# Tuning the minimum optical phonon frequency of TaCo2Rh (P4/mmm) by biaxial strain in the (100) plane

Which biaxial strain in the (100) plane gives TaCo2Rh (P4/mmm) a minimum optical phonon frequency of 131 cm⁻¹, within 1 cm⁻¹? Runs with PBEsol in GPAW settle it. Calculations can be done at -0.75, 0, +0.75 and +1.5 % and at no other setting.

The first run, at +0.75 %, gives 134 cm⁻¹. That is too high, and one run does not show which way to go. A second run at −0.75 % gives 143 cm⁻¹. By a straight line through the last two points, the target lies at about +1.25 %. +1.5 % is the nearest setting and gives 129 cm⁻¹. The search ends without a match. The target of 131 cm⁻¹ falls between the results for +0.75 % and +1.5 %, which are adjacent settings, and both miss the tolerance. +1.5 % comes closest at 129 cm⁻¹. Linear interpolation puts the target near +1.20 %.

Below are the runs in sequence, as described above.

| strain (%) | min. optical phonon at Γ (cm⁻¹) |
|---|---|
| 0.75 | 134 |
| −0.75 | 143 |
| 1.5 | 129 |